Progress on screening crystals that contain ruthenium by Debye temperature

The task is to pick out, from 15 crystals that contain ruthenium, one with a Debye temperature of 384.9 K within 10.0 K. The candidates are calculated singly with PET-MAD-S 1.6 in UPET.

The mean atomic mass is already known for every candidate and is listed below.

```
candidate              mean atomic mass (u)
Sc3CuRu2 (P-3m1)                      66.76
Al6CuRu2 (C2/m)                       47.51
Ti3Al2RuN2 (P3m1)                     40.83
TiTaRu2 (Heusler)                    107.74
RuSiGe (P4/nmm)                       67.26
HfRuTe (half-Heusler)                135.72
TiInRu2 (P4/mmm)                      91.21
HfTiRu2O8 (P2/m)                      46.37
HfRuWC (P-6m2)                       118.85
Al3CuRu2 (P4/mmm)                     57.77
ZrRu (CsCl type)                      96.15
LuRu3Si2 (P6/mmm)                     89.06
Ru2Mo2P3C (P3m1)                      62.37
RuWGe2 (Heusler)                     107.54
ZrHfRu2N4 (P2/m)                      65.99
```

Earlier results for crystals that contain ruthenium show that those with a higher mean atomic mass mostly have a lower Debye temperature. We use this to guide the choice.

First up is Al3CuRu2, with a Debye temperature of 523.3 K. The result is above the target, so the next pick has a higher mean atomic mass. That is ZrRu, with 96.15 u, and it gives 333.9 K. From the last two points, a straight line suggests a mean atomic mass of about 85.82 u. We picked LuRu3Si2, the closest remaining candidate at 89.06 u, and got 434.0 K. Going by a linear estimate from the last two results, the target lies at a mean atomic mass of about 92.54 u. The best match left is TiInRu2 at 91.21 u, giving 391.2 K. That matches the target of 384.9 K, so this crystal is our answer and the search is done.